Using PBEsol in GPAW 26.7.0, the effective hole mass is calculated for candidates from 9 crystals of space group C2/m in turn until one lies within 0.08 mₑ of 3.16 mₑ.

The table lists the band gap of each candidate, taken from earlier calculations.

| candidate | band gap (eV) |
|---|---|
| Ca2TaBiO6 | 2.2 |
| HfTi3O8 | 2.0 |
| BaSrCd4P4 | 0.7 |
| GeSn3O8 | 0.9 |
| NaIn2AgS4 | 0.8 |
| VPO5 | 1.7 |
| Ba2GeSnF12 | 5.3 |
| ZrGe3O8 | 1.9 |
| Sr2MgB2Se6 | 1.0 |

For crystals of space group C2/m, earlier results link a larger band gap with a larger effective hole mass in most cases. Candidates are picked on that basis. The first candidate is ZrGe3O8, with an effective hole mass of 1.53 mₑ. Below target. Next is Ca2TaBiO6, chosen for its larger band gap (2.2 eV), with the result 0.56 mₑ. The result for Ca2TaBiO6 moved away from the target, against the rule of thumb, so band gap alone does not decide the outcome. The search continues. Since the value is below the target, a crystal with a larger band gap is chosen next. This is Ba2GeSnF12 (5.3 eV), which gives 3.21 mₑ. With this result the target of 3.16 mₑ is met, and the search stops after three runs.